**Locating the share of Si replaced by Ge at which Si (diamond) attains a target Young's modulus**

This study identifies, by calculation, the share of Si replaced by Ge required for the Young's modulus of Si (diamond) to equal 102 GPa within 2 GPa. All runs use PET-OMAD-S as implemented in UPET. The search is restricted to the discrete settings 0, 37.5, 62.5, 75 and 100 %.

The search begins at 0 %, where the value is 128 GPa.
With the extreme setting yielding an excessive value in the first run, the remaining candidates all lie on a single side. The subsequent calculation at 37.5 % returns 118 GPa.
A linear estimate based on the last two runs places the target near 98 %. The closest setting available is 100 %, which yields 98 GPa.
The results at 37.5 % and 100 % bracket the target. A run at 75 %, lying between the two, returns 107 GPa.
No admissible setting is found: 75 % and 100 % are neighbouring settings whose results bracket 102 GPa, but neither lies within the tolerance. The nearest result, 98 GPa, is obtained with 100 %, and a straight line between the two results reaches the target at about 89 %.